The question is: what biaxial strain in the (010) plane brings the density of Si7Ge4Sn (Cm) to 3.88 g/cm³, to within 0.01 g/cm³? The calculations use PBEsol in Quantum ESPRESSO. The available settings are -3, -2, -1 and 0 %. Values between them cannot be run.

Run 1 is at −3 % and gives 4.00 g/cm³. At this point the result is too high. It is known that stretching a crystal usually lowers its density. Applying this, the next setting is −2 %, and the run gives 3.94 g/cm³. A straight line through the last two runs reaches the target at about −1.0 %. The nearest available setting is −1 %, and it gives 3.89 g/cm³. With 3.89 g/cm³ at −1 %, the target of 3.88 g/cm³ is met.

All runs from this section are collected in the following table, in the order they were carried out.

| strain (%) | density (g/cm³) |
|---|---|
| −3 | 4.00 |
| −2 | 3.94 |
| −1 | 3.89 |